Searching crystals that contain phosphorus for a target band gap

Task: among 13 crystals that contain phosphorus, find one whose band gap is 1.065 eV, within 0.100 eV. Candidates are computed one after another. We use HSE06 in VASP.

Each candidate's volume per atom was calculated before. The values are listed here.

```
candidate     structure  volume per atom (Å³)
Zn4Si3SnP8           C2                 19.93
PNO                  Cc                 12.77
MgVPO6               Cm                 12.13
Al3GaIn6P10          C2                 23.44
KMg4As2P         P4/mmm                 24.78
ZnBeGeSnP4          I-4                 19.94
Ba2Ca2BiPS         I4mm                 33.72
ZnGeSbP      I2_12_12_1                 24.08
MgSnSbP      I2_12_12_1                 29.25
MgSnBiP      I2_12_12_1                 30.21
Al3InP4            Pmm2                 21.62
GaP           rock salt                 16.69
CaPbP2            I-42d                 29.66
```

For crystals that contain phosphorus, volumes per atom and band gaps mostly move in opposite directions in earlier results. So a larger volume per atom points to a smaller band gap. The choice follows this rule.

The first candidate is MgVPO6. Its band gap comes out as 3.916 eV. The result lies above the target. So we move to a larger volume per atom. Al3GaIn6P10, with 23.44 Å³, gives 2.052 eV. A straight line through the last two results puts the target at a volume per atom of about 29.43 Å³. Among those left, MgSnSbP comes nearest, at 29.25 Å³. It gives 1.082 eV. This crystal fits. The search is complete after three runs.